### Finding the strain along [1-100] under uniaxial stress that gives BN (wurtzite) a target volume per atom

The task is to find the strain along [1-100] under uniaxial stress that gives BN (wurtzite) a volume per atom of 6.091 Å³, to within 0.010 Å³. The runs use PBE in VASP 6.6.1. Calculations are available only at the following settings: -2.4, -1.2, 0, +1.2 and +2.4 %.

The search begins at 0 %, with a result of 5.973 Å³. So far the result is too low. It is known that stretching a crystal usually gives it more volume. The search therefore continues with +1.2 % and obtains 6.031 Å³. The linear estimate from the last two runs is about +2.4 %. We take +2.4 %, the nearest setting available, and obtain 6.091 Å³. Here the result meets the tolerance, and the search ends.